We want a crystal among 13 crystals of space group P4/mmm whose Fermi velocity is 3.8 ×10⁵ m/s to within 0.2 ×10⁵ m/s. Each candidate is calculated separately with LDA in Quantum ESPRESSO. Before these calculations, the structures were relaxed with r2SCAN.

Known values of mean atomic mass for all candidates:

```
candidate  mean atomic mass (u)
ZrTaC2                    74.05
AlSnTe2                  100.22
ZrVN2                     42.55
TiAlPt2                  116.25
Cd2TeSe                  107.85
InSnTe2                  122.18
VO2F                      25.48
PtGeTeSe                 118.57
Pt2SeO                   121.28
TiAlAg2                   72.65
Pt2SeS                   125.30
GaSnTe2                  110.91
TiTaC2                    63.21
```

Among crystals of space group P4/mmm, a higher mean atomic mass has mostly gone with a higher Fermi velocity in earlier results, and the search uses this.

We begin with Pt2SeS. Its Fermi velocity comes out as 10.6 ×10⁵ m/s.

This is too high, so the next candidate has a lower mean atomic mass: VO2F, at 25.48 u. It gives 3.0 ×10⁵ m/s.

The last two results, joined by a straight line, point to a mean atomic mass of roughly 35.99 u. Among those left, ZrVN2 is closest at 42.55 u, and its result is 3.9 ×10⁵ m/s.

This crystal is the one that was looked for, so the search ends after three runs.